Tuning the density of Li3N (P6/mmm) by biaxial strain in the (0001) plane

Exercise: at which biaxial strain in the (0001) plane does the density of Li3N (P6/mmm) reach 1.285 g/cm³, within 0.005 g/cm³? Calculations with PET-OMAD-S in UPET answer this. The available settings are limited to -2, -1, 0, +1 and +2 %.

The first run, at -1 %, gives 1.363 g/cm³. Because stretching a crystal usually lowers its density, a result that is too high calls for 0 % next. It gives 1.337 g/cm³. A straight line through the last two runs reaches the target at about +2.0 %. The nearest available setting is +2 %, which gives 1.288 g/cm³. This is within the tolerance, and the search stops here, after three runs.